Which of 10 point defects in crystals that contain titanium has a substitution energy of 0.46 eV, within 0.10 eV? Candidates are calculated one by one with MACE-MPA-0 in MACE. Known from earlier calculations, the distance to the site's neighbours values of the candidates are as follows.

\begin{tabular}{lrrr}
\hline
candidate & crystal structure & defect & mean distance to neighbours (Å) \\
\hline
MgTi2O5 & Cmcm & In-doped, cell of 48 atoms & 2.17 \\
TiVSi2 & Cmmm & Hf-doped, cell of 32 atoms & 2.80 \\
TiNbCo4 & F-43m & Al-doped, cell of 24 atoms & 2.38 \\
TiSi2 & Fddd & Al-doped, +1\% biaxial strain in the (001) plane, cell of 36 atoms & 2.72 \\
Ti4SN4O & Cm & Si-doped, cell of 30 atoms & 2.24 \\
TiPtTe2Se2 & – & Bi-doped, sheet, cell of 24 atoms & 3.01 \\
Zr2HfTiN2 & Amm2 & B-doped, cell of 24 atoms & 2.31 \\
Zr2HfTiN4 & P2/m & W-doped, cell of 32 atoms & 2.26 \\
Ti6AlInC2 & P4/mmm & Si-doped, cell of 40 atoms & 2.87 \\
TiSnSe3S & – & As-doped, sheet, cell of 36 atoms & 2.45 \\
\hline
\end{tabular}

Among point defects in crystals that contain titanium, those with a larger distance to the site's neighbours mostly have a lower substitution energy, according to earlier results. The choice follows that.

The first candidate is Hf-doped TiVSi2. Its substitution energy comes out as -0.20 eV. The last result is below the target, so the search moves to a smaller distance to the site's neighbours. Al-doped TiSi2, with 2.72 Å, gives 0.43 eV. That matches 0.46 eV within the tolerance, so this is the crystal.